### Search over share of Si replaced by Ge for a target lattice parameter a of SiC (single layer)

At which share of Si replaced by Ge does the lattice parameter a of SiC (single layer) reach 3.23 Å, within 0.01 Å? GFN1-xTB calculations in tblite 0.8.0 answer this. The entries for this crystal cover 0, 25, 50, 75 and 100 % and no other settings.

At 0 %, the starting point, the result is 3.18 Å. Because the first run, at the end of the range, gave too low a value, all remaining candidates lie on one side. The next is 50 %, with a result of 3.23 Å. The result lies within the tolerance, and the search stops here.